The task is to pick, from 12 crystals of space group C2 that contain sulfur, a crystal with a longitudinal speed of sound of 4.095 km/s within 0.090 km/s. We calculate the longitudinal speed of sound with MACE-MPA-0+D3(BJ) in MACE, one candidate at a time.

We already know the mean atomic mass of every candidate, as the table below shows.

```
candidate   mean atomic mass (u)
InAgTeS                       96
Ge2SnS6                       51
Na2Al2SeS3                    34
In2Cu2TeS3                    73
Lu4S5O                        88
AlGaP2S8                      35
La4SeSO12                     48
Hg3TeS2                      132
Lu4SO5                        81
Hg3SeS2                      124
In2CdSe2S2                    81
Al2Ag2SeS3                    56
```

Since earlier results for crystals of space group C2 that contain sulfur show that a higher mean atomic mass mostly goes with a lower longitudinal speed of sound, this trend serves as a guide in the search. The search opens with Hg3TeS2, whose longitudinal speed of sound is 2.190 km/s. Being below the target, this points to a lower mean atomic mass, so we try In2Cu2TeS3 at 73 u. It yields 4.144 km/s. This is the crystal that was sought, so the search ends here.